# Searching crystals that contain oxygen for a given density

Our goal is to find, among 12 crystals that contain oxygen, a crystal with a density of 9.7 g/cm³, to within 0.3 g/cm³. The density is calculated with PBE+D4 in CP2K, one candidate at a time.

Here is the mean atomic mass of each candidate, known before the search starts.

| candidate | mean atomic mass (u) |
|---|---|
| Bi2O3 (P-3m1) | 93 |
| Mg5ZnO6 (Cmmm) | 24 |
| Li4CS6O (P31m) | 21 |
| BaO (rock salt) | 77 |
| Li2AlGaO4 (Pc) | 22 |
| Sr2AlSbO6 (Fm-3m) | 42 |
| Bi2SeO2 (I4/mmm) | 106 |
| Sr2SeSO2 (Cc) | 53 |
| Al2O3 (R3m) | 20 |
| Sb2Se2O (P4/nmm) | 83 |
| CuSbSeO (R3m) | 70 |
| HgO (P3_221) | 108 |

We can use a trend from earlier results: among crystals that contain oxygen, the mean atomic mass and the density mostly rise together. So when the density should be higher, we pick a candidate whose mean atomic mass is higher.

We start with Sr2SeSO2, and its density comes out as 4.1 g/cm³. As the result falls short of the target, HgO, with a higher mean atomic mass of 108 u, is calculated next and gives 10.6 g/cm³. A straight line through the last two results puts the target at a mean atomic mass of about 100 u. Of the crystals left, Bi2SeO2 comes closest with 106 u, and it gives 9.4 g/cm³. That matches the target of 9.7 g/cm³, and we can stop after three runs.